The aim is to establish the biaxial strain in the (100) plane for which the density of Sr3Zr3Co2Ni2 (Cm) lies within 0.01 g/cm³ of 5.57 g/cm³. To this end, runs at several settings were made with PBEsol in VASP. It should be understood that results can be obtained solely at -0.5, 0, +0.5 and +1 %.

The initial run is made at 0 %. It gives 5.61 g/cm³. The next run uses +1 % and gives 5.54 g/cm³. This setting was chosen because the value so far was too high, and stretching a crystal usually lowers its density.

According to a straight line through the last two points, the target lies at about +0.57 %. Of the available settings, +0.5 % is nearest. It yields 5.57 g/cm³. The deviation from the target is within the tolerance, and the search ends here.